Calculations with rVV10 in VASP tell us at which pressure the minimum direct gap of AlB3N4 (R3m) equals 0.44 eV within 0.01 eV. The available runs use 0, 0.5, 1 and 1.5 GPa, and nothing lies in between.

The search begins at 0 GPa, which gives 0.32 eV. The search starts at the end of the available range, but the value there is too low. As a result, every remaining candidate lies on one side, and 1 GPa comes next. It yields 0.44 eV. The result falls within the tolerance, which completes the search.